## Dependence of the volume per atom of GaInSe2 (R3m) on pressure

Target: a volume per atom of 23.429 Å³ ± 0.200 Å³ for GaInSe2 (R3m). Parameter varied: pressure. Method: LDA, CP2K. The protocol allows calculations at 0, 2, 4 and 6 GPa and at no intermediate or further settings.

At 0 GPa the first result is 25.781 Å³. The current result is too high. It is known that pressure lowers the volume per atom, so the search moves to 4 GPa, where the value is 23.468 Å³. The result agrees with the target of 23.429 Å³ to within the tolerance, so the search is complete after two runs.